### Exercise: the minimum optical phonon frequency of Y2ScInN4 (C2/m) as a function of the biaxial strain in the (100) plane

The task in this exercise is to find the biaxial strain in the (100) plane that brings the minimum optical phonon frequency of Y2ScInN4 (C2/m) to 101.8 cm⁻¹, to within 0.8 cm⁻¹, using PBE as implemented in Quantum ESPRESSO 7.5. Calculations are available only at the following settings: -1, 0, +1 and +2 %.

Starting at -1 %, the calculation yields 107.0 cm⁻¹. Here the first result is too high, and it came from an extreme setting. That leaves settings on one side only. Taking 0 % next, we obtain 104.0 cm⁻¹. The linear estimate from the last two runs is about +0.7 %. Taking the nearest setting, +1 %, we find 100.2 cm⁻¹. Here the search ends without success. The results for 0 % and +1 %, two neighbouring settings, bracket the target of 101.8 cm⁻¹, and neither is close enough. We report +1 % as the closest, with 100.2 cm⁻¹. A straight line between the two would reach the target at about +0.6 %.